Tuning the maximum atomic spin moment of YFeCu (Imma) by biaxial strain in the (001) plane

For YFeCu (Imma), the maximum atomic spin moment depends on the biaxial strain in the (001) plane. This search finds the biaxial strain in the (001) plane that gives a maximum atomic spin moment of 1.88 μB, within 0.01 μB. The calculations are done with PBE in GPAW. The available settings are limited to -2, -1, 0, +1 and +2 %.

The first run is at -2 %. It gives 1.66 μB.

The first run used the setting at one end of the range, and its value is too low. Only settings on one side of it remain. The next run uses 0 %. It gives 1.78 μB.

The last two results define a straight line. This line meets the target at about +1.7 %. The next run uses the nearest setting, +2 %, and gives 1.88 μB.

The target of 1.88 μB is reached within the tolerance. The search stops after three runs.